Selecting one of the crystals that contain platinum by its bulk modulus

MACE-MPA-0 calculations in MACE are run on 13 crystals that contain platinum, one at a time, until one shows a bulk modulus of 78.93 GPa within 4.00 GPa.

Each candidate's formation energy is already available from earlier calculations, as shown here.

```
candidate   structure  formation energy (eV/atom)
Fe2CoPt          P4mm                      −0.101
La2AlPtSi2       Imm2                      −0.939
Co3Pt2           C2/m                      −0.070
MnNi4Pd2Pt       Pmmm                      −0.072
Fe2NiCuPt4     P4/mmm                      −0.195
NiPt5SiGe2         Pm                      −0.453
CoPtSiGe       Pmc2_1                      −0.486
PdPtGe2        Pmc2_1                      −0.475
CoCuPt2          Pmmm                      −0.116
AlPtMo6          Pm-3                      −0.163
Hf2AlPt          Pmmm                      −0.652
Pt8Si7Ge           Cm                      −0.663
Al3CuPtIr        P4mm                      −0.702
```

Earlier results for crystals that contain platinum show that those with a higher formation energy mostly have a higher bulk modulus. This guides the choice. Pt8Si7Ge is calculated first and gives 187.36 GPa. To bring the value down, the next choice has a lower formation energy: La2AlPtSi2, with −0.939 eV/atom, giving 81.36 GPa. This crystal is the one that was looked for, so the search ends after two runs.